The pressure giving a density of 6.66 g/cm³ ± 0.02 g/cm³ for LaZrNO2 (Pmma) is sought. Runs are made with PBEsol in VASP 6.6.1. Calculations can be carried out at 0, 2.5, 5 and 10 GPa and at no other settings.

A first run at 0 GPa gives 6.47 g/cm³. Because pressure raises the density, and the value obtained so far is too low, the search was moved to 2.5 GPa. This run gave 6.56 g/cm³. A straight line through the last two runs reaches the target at about 5.3 GPa. The nearest available setting, 5 GPa, gives 6.66 g/cm³. This is within the tolerance, and the search ends.